**Among crystals of space group Pm: a crystal with a target transverse speed of sound**

Among 10 crystals of space group Pm, the one with a transverse speed of sound of 3.205 km/s, within 0.040 km/s, is sought. The transverse speed of sound is calculated for one candidate at a time, with PET-OMat-S in UPET 0.3.1. For each candidate, volume per atom has already been calculated. The results are given in the table.

| candidate | volume per atom (Å³) |
|---|---|
| MnRhB2P2 | 11.144 |
| CoIr | 12.917 |
| Co2PdIrGe4 | 14.918 |
| ZrIrMo2Si4 | 14.997 |
| Ni5Pd3Si2Ge6 | 14.443 |
| ScAlGa4In2As8 | 25.889 |
| Zr3CoNi4Si4 | 14.085 |
| Ga2In2As3N | 22.879 |
| IrRu3Si4 | 13.732 |
| CoRh | 12.700 |

Earlier results for crystals of space group Pm show that those with a larger volume per atom mostly have a lower transverse speed of sound. This is used to guide the choice.

The first candidate is IrRu3Si4. Its transverse speed of sound comes out as 3.440 km/s.

This is too high. So a crystal with a larger volume per atom is taken next: Co2PdIrGe4, with 14.918 Å³. It gives 2.371 km/s.

A linear estimate points to a volume per atom of about 13.993 Å³. Among the remaining crystals, Zr3CoNi4Si4 is closest (14.085 Å³). For it, 3.187 km/s is found.

The target of 3.205 km/s is met by this crystal. The search stops here.